At which biaxial strain in the (001) plane does the in-plane stress of SrTi2PbO6 (P4/mmm) come to −8.2 GPa, within 0.7 GPa? This is answered by r2SCAN calculations carried out in VASP 6.6.1. Calculations can be carried out only at -2, -1, +1 and +2 %.

At −1 %, a value of −3.9 GPa is obtained.

It is known that more stretching needs more tensile stress. With the current value too high, −2 % was therefore chosen next, and −8.2 GPa was obtained. With this, −8.2 GPa is matched within the tolerance after two runs, and the search is closed.